We search 8 films with (010) faces for a surface energy of 0.505 J/m², within 0.050 J/m², using PBE+D3 calculations in SIESTA, one candidate after another.

From earlier calculations, the mean nearest-neighbour distance is already known for each candidate:

| candidate | crystal structure | film | mean nearest-neighbour distance (Å) |
|---|---|---|---|
| ZnHg2Te3(010) | Imm2 | 13.8 Å | 2.72 |
| Cd4SeS3(010) | Cm | 4.2 Å | 2.51 |
| Mg2Zn3Te5(010) | R3m | 4.4 Å | 2.67 |
| BaSnS2(010) | P2_1/c | 6.0 Å | 2.73 |
| CaHgF4(010) | Cmmm | 11.1 Å | 2.25 |
| LaSbO4(010) | Pbcn | 12.9 Å | 2.07 |
| MgZnO2(010) | Cmmm | 7.9 Å | 1.93 |
| SnSiO4(010) | Cmmm | 9.7 Å | 1.87 |

The choice is guided by earlier results for films with (010) faces, where a lower surface energy is mostly found together with a larger mean nearest-neighbour distance.

As a first candidate, LaSbO4(010) gives 1.188 J/m².

The result is too high, so the search moves to a larger mean nearest-neighbour distance. For CaHgF4(010), with 2.25 Å, the value is 0.602 J/m².

Too high. A larger mean nearest-neighbour distance is needed, so Cd4SeS3(010) (2.51 Å) is next, giving 0.480 J/m².

Here the search ends, since this is the crystal we wanted.